LaAs (rock salt): finding the pressure that gives a chosen volume per atom

Goal: find the pressure at which LaAs (rock salt) has a volume per atom of 28.40 Å³ (±0.08 Å³). All runs used PET-OMat-S in UPET 0.3.1. Runs are only available at 0, 1, 2, 3 and 4 GPa.

Starting at 0 GPa: 29.72 Å³. Since pressure lowers the volume per atom and the value so far is too high, 2 GPa is the next setting to try. It gives 28.83 Å³. A linear estimate from the last two runs points to about 3.0 GPa, so I ran the nearest setting, 3 GPa: 28.45 Å³. That is close enough, so the search stops after three runs.